Finding the strain along [100] under uniaxial stress that gives Si3Sn (P-4m2) the wanted mean nearest-neighbour distance

The aim here is to find the strain along [100] under uniaxial stress at which Si3Sn (P-4m2) has a mean nearest-neighbour distance of 2.434 Å, within 0.001 Å. The calculations use r2SCAN in GPAW 26.7.0. The available runs cover -2.4, -1.6, -0.8 and 0 %, and nothing in between or beyond.

A first calculation at 0 % comes out at 2.441 Å. The value so far is too high. Since stretching a crystal usually moves its atoms apart, the next setting to try is −0.8 %, which gives 2.435 Å. That is within the tolerance, so the search stops here.